Screening crystals that contain barium for a specified density

Among 9 crystals that contain barium, a crystal is sought with a density of 5.587 g/cm³, within a tolerance of 0.070 g/cm³. The density of each candidate is calculated in turn with rigid-ion Morse, using LAMMPS. The following table lists the candidates together with their known mean atomic mass.

| candidate | mean atomic mass (u) |
|---|---|
| BaZrAl2O6 (P2_1/c) | 37.85 |
| BaSrZn2O4 (Amm2) | 52.46 |
| Ba4SiGe3O12 (P1) | 49.36 |
| BaSrTiSnO6 (P4/mmm) | 48.75 |
| Ba2CoSi2O7 (P-42_1m) | 41.81 |
| Ba2MgGe2O7 (P-42_1m) | 46.35 |
| BaZrO3 (cubic perovskite) | 55.31 |
| Ba3SrO4 (Pm-3m) | 70.45 |
| Ba4SrSn5O15 (P4/mmm) | 58.82 |

Earlier results for crystals that contain barium show that those with a higher mean atomic mass mostly have a higher density, and this guides the choice of candidates. Ba2CoSi2O7 is calculated first and gives 4.418 g/cm³. Since the value falls short of the target, the next candidate should have a higher mean atomic mass. The choice falls on BaZrO3 (55.31 u), which gives 6.215 g/cm³. The last two results, joined by a straight line, point to a mean atomic mass of about 50.59 u. This is best matched among the remaining candidates by Ba4SiGe3O12 (49.36 u), for which the value is 4.726 g/cm³. On a linear estimate, the target should be met at a mean atomic mass near 52.80 u. BaSrZn2O4, with a mean atomic mass of 52.46 u, is the nearest of the remaining crystals and gives 5.916 g/cm³. On the basis of the results obtained so far and the criterion that guided the search, the desired crystal would be expected to have a mean atomic mass between 49.36 u and 52.46 u. None of the remaining candidates falls within this interval, and the search therefore ends without a match. The closest result was that of BaSrZn2O4, at 5.916 g/cm³.